On the choice of pressure that gives CoHSe2 (Cmcm) a desired mean nearest-neighbour distance

The question here is at which pressure the mean nearest-neighbour distance of CoHSe2 (Cmcm) reaches 2.0369 Å, within 0.0030 Å, and calculations with PET-OMat-S in UPET are used to answer it. Runs are possible at no settings other than 0, 2.5, 5 and 10 GPa, so the question can be answered only to within the spacing of this set.

At 0 GPa, the starting point, the result is 2.0718 Å. It is known that pressure usually brings the atoms closer together. With the current value too high, this fixes the side on which the search must continue, and the run with 2.5 GPa returned 2.0540 Å. A linear estimate from the last two results places the target at about 4.9 GPa, so the next run is made at 5 GPa, the closest setting available, and gives 2.0382 Å. This lies within the tolerance, and the search ends here.